Which of 11 crystals of space group P-31m has a lattice parameter a of 6.27 Å, within 0.04 Å? The lattice parameter a is calculated with PBE+D3(BJ) in VASP 6.6.1, one candidate at a time. The table below lists the candidates with their mean atomic mass, which is already known.

| candidate | mean atomic mass (u) |
|---|---|
| TiVCl6 | 39 |
| SbI3 | 126 |
| BiCl3 | 79 |
| ZrHf2S6 | 71 |
| ZrCl3 | 49 |
| SnCl3 | 56 |
| ZrHf2TiCl12 | 58 |
| RuSbBr6 | 88 |
| ScI3 | 106 |
| MgCd2Cl6 | 51 |
| TiVI6 | 108 |

For crystals of space group P-31m, earlier results suggest that the lattice parameter a tends to be larger when the mean atomic mass is higher. We let this guide the search.

For the first candidate, TiVCl6, we obtain a lattice parameter a of 6.14 Å. We are below the target, so we move to ZrCl3, with a higher mean atomic mass of 49 u. Its result is 6.07 Å. For ZrCl3 the result moved the wrong way. The mean atomic mass is a useful guide but not a complete one, so we continue. We are below the target, so we move to ZrHf2TiCl12, with a higher mean atomic mass of 58 u. Its result is 6.30 Å. This crystal meets the requirement, and we stop here after three runs.